This search aims to identify, among 12 crystals with the Heusler structure, one whose Fermi velocity equals 7.08 ×10⁵ m/s within 0.20 ×10⁵ m/s. The Fermi velocity of each candidate is computed individually with LDA in GPAW 26.7.0. Values of the mean nearest-neighbour distance from earlier calculations are available for all candidates and are collected below.

| candidate | mean nearest-neighbour distance (Å) |
|---|---|
| LuPd2Pb | 2.87 |
| ScAlAu2 | 2.80 |
| HfNi2Sn | 2.66 |
| Ca2AgAu | 3.07 |
| HfInCu2 | 2.70 |
| NbCo2Ag | 2.56 |
| ScInAg2 | 2.85 |
| YInCu2 | 2.79 |
| LiAlAg2 | 2.67 |
| MnRu2Sn | 2.64 |
| YPt2Sn | 2.89 |
| Al2NiMo | 2.57 |

Earlier results for crystals with the Heusler structure show that those with a larger mean nearest-neighbour distance mostly have a higher Fermi velocity. This guides the choice of candidates.

1. The first calculation concerns MnRu2Sn. Its Fermi velocity comes out at 2.77 ×10⁵ m/s.
2. The result lies below the target. Moving to a larger mean nearest-neighbour distance, the next candidate is YPt2Sn (2.89 Å), which gives 7.28 ×10⁵ m/s.

The result matches the target of 7.08 ×10⁵ m/s within the tolerance, so this crystal is the one sought, found after two runs.